We looked for a crystal with a work function of 3.78 eV, within 0.05 eV, among 11 films with (11-20) faces that contain gallium. Each candidate was calculated in turn with PBEsol in VASP 6.6.1. The mean nearest-neighbour distance of each candidate was known from earlier calculations and is listed in the following table.

```json
[
  {"candidate": "Zr5Hf3Ga2(11-20)", "crystal structure": "–", "film": "8 Å, Ga at the surface", "mean nearest-neighbour distance (Å)": 2.93},
  {"candidate": "GaSbP6(11-20)", "crystal structure": "R3m", "film": "10.9 Å", "mean nearest-neighbour distance (Å)": 2.29},
  {"candidate": "Al4GaSb3P2(11-20)", "crystal structure": "R3m", "film": "6.2 Å", "mean nearest-neighbour distance (Å)": 2.50},
  {"candidate": "Sr5Al3Ga5Sn2(11-20)", "crystal structure": "–", "film": "11 Å, Sn at the surface", "mean nearest-neighbour distance (Å)": 2.81},
  {"candidate": "GaInTe2(11-20)", "crystal structure": "R-3m", "film": "8.4 Å", "mean nearest-neighbour distance (Å)": 2.79},
  {"candidate": "Al4GaSb2P3(11-20)", "crystal structure": "R3m", "film": "6.1 Å", "mean nearest-neighbour distance (Å)": 2.44},
  {"candidate": "LaGaGe(11-20)", "crystal structure": "–", "film": "8 Å, Ge at the surface", "mean nearest-neighbour distance (Å)": 2.74},
  {"candidate": "LaGa2(11-20)", "crystal structure": "–", "film": "8 Å, Ga at the surface", "mean nearest-neighbour distance (Å)": 2.74},
  {"candidate": "AlGaSbAs(11-20)", "crystal structure": "R3m", "film": "6.3 Å", "mean nearest-neighbour distance (Å)": 2.50},
  {"candidate": "Ga4In6As5P5(11-20)", "crystal structure": "–", "film": "10 Å, Ga at the surface", "mean nearest-neighbour distance (Å)": 2.60},
  {"candidate": "GaAlSb2(11-20)", "crystal structure": "R3m", "film": "6.5 Å", "mean nearest-neighbour distance (Å)": 2.66}
]
```

In choosing among the candidates, use was made of earlier results for films with (11-20) faces that contain gallium: those with a larger mean nearest-neighbour distance had mostly shown a smaller work function.

For GaAlSb2(11-20), the first candidate, the work function was 4.82 eV.

Since the result was too high, the search moved to Zr5Hf3Ga2(11-20), a crystal with a larger mean nearest-neighbour distance of 2.93 Å. Its value was 3.60 eV.

Too low a value led to Sr5Al3Ga5Sn2(11-20), whose mean nearest-neighbour distance of 2.81 Å was smaller. The calculation gave 3.75 eV.

With this, the crystal in question had been found, and the search concluded.